Calculations with PBE in Quantum ESPRESSO are used to find which of 10 crystals that contain indium has a formation energy of −0.74 eV/atom to within 0.04 eV/atom, treating one candidate at a time.

The mean atomic mass is already known for each candidate and is listed in the following table.

| candidate | mean atomic mass (u) |
|---|---|
| Sc2Al2GaInN6 (Amm2) | 34 |
| In2Cd (antifluorite) | 114 |
| AlGaIn8As8P2 (Pm) | 84 |
| Sc3In2N5 (R-3m) | 43 |
| InS (Pnnm) | 73 |
| In3BN4 (P3m1) | 51 |
| InSbTe3 (Cc) | 124 |
| Al3In5P4N4 (P3m1) | 52 |
| InN (WC type) | 64 |
| YScAl2In2N6 (C2) | 42 |

Among crystals that contain indium, earlier results indicate that a higher mean atomic mass mostly goes with a higher formation energy. The search uses this as a guide. Beginning with In3BN4, the calculation yields a formation energy of 0.25 eV/atom. To bring the result down, a candidate with a lower mean atomic mass is needed. The next calculation is for Sc2Al2GaInN6, with a mean atomic mass of 34 u, and gives −0.87 eV/atom. The straight line defined by the two most recent results reaches the target at a mean atomic mass near 36 u. Accordingly, YScAl2In2N6 is calculated next, its mean atomic mass of 42 u being the closest among those left. The result is −0.74 eV/atom. This crystal is therefore the one sought, and the search ends here.